## Which of the crystals that contain mercury has the wanted band gap

Among 11 crystals that contain mercury, we look for one with a band gap of 0.907 eV, to within 0.070 eV. Each candidate is calculated in turn with G0W0@PBE, using VASP. The structures used here were not relaxed with the same method. They had been relaxed earlier with PBEsol.

For every candidate we already have the mean atomic mass, and the table gives it.

| candidate | structure | mean atomic mass (u) |
|---|---|---|
| Zn3HgSe2S2 | P3m1 | 77.35 |
| In2HgSe4 | I-4 | 106.59 |
| ZnHgPI | Pmm2 | 105.96 |
| Mg2Hg3Se5 | Imm2 | 104.52 |
| ZnHgS2 | P6_3mc | 82.52 |
| MgHgTeSe | R3m | 107.87 |
| Mg2Hg2Se3S | Fmm2 | 89.85 |
| ZnHgS2 | P-4m2 | 82.52 |
| Ga2HgS4 | I-4 | 66.90 |
| K2HgO2 | I4/mmm | 62.16 |
| MgHgS2 | P3m1 | 72.25 |

For crystals that contain mercury, earlier results suggest that where the mean atomic mass is higher, the band gap is mostly smaller. That points us toward the next candidate.

The first candidate is In2HgSe4, and its band gap comes out as 1.219 eV.

The result exceeds the target. Next comes MgHgTeSe, with a higher mean atomic mass of 107.87 u, and it gives 0.883 eV.

This is the crystal we were looking for, and the search ends here.